GeSnS3 (single layer): finding the biaxial strain in its plane that gives a chosen band gap

At what biaxial strain in its plane does the band gap of GeSnS3 (single layer) reach 2.261 eV, within 0.007 eV? Calculations with r2SCAN in VASP answer this question. Calculations can be run only at the settings 0, +1, +2 and +3 %.

The first run, at 0 %, gives 2.404 eV.

With the first run at the edge of the range and its value too high, one side of the range is closed. The next run is at +2 %. Its value is 2.356 eV.

The value moved toward the target without reaching it. We therefore go on to +3 %, which yields 2.265 eV.

This value is close enough to the target of 2.261 eV. No further run is needed.